## Locating the target band gap in a screen of crystals of space group I-4

The task is to find, among 10 crystals of space group I-4, one with a band gap of 0.4 eV within 0.1 eV. The band gap is calculated with rSCAN in GPAW, candidate by candidate. The structures used here had been relaxed with PBE.

The mean atomic mass of each candidate is already known:

```
candidate   mean atomic mass (u)
ZrHfSn2O8                     53
AlCuSiSe4                     62
AlGaCu2Se4                    67
Ga5AsP4                       55
Ga5Sb4As                      91
GaInCu2S4                     55
In2CdSe4                      94
Hf2SiGeO8                     49
GaInCu2Te4                   103
Ga2CdSe4                      81
```

Earlier results show that for crystals of space group I-4 the mean atomic mass and the band gap mostly move in opposite directions: a higher mean atomic mass, a smaller band gap. The choice follows this rule.

Run 1, Ga2CdSe4: 1.8 eV. The result is above the target, so the next candidate has a higher mean atomic mass. GaInCu2Te4, at 103 u, gives 0.4 eV. With the target, 0.4 eV, met, this is the crystal sought. The search ends after two runs.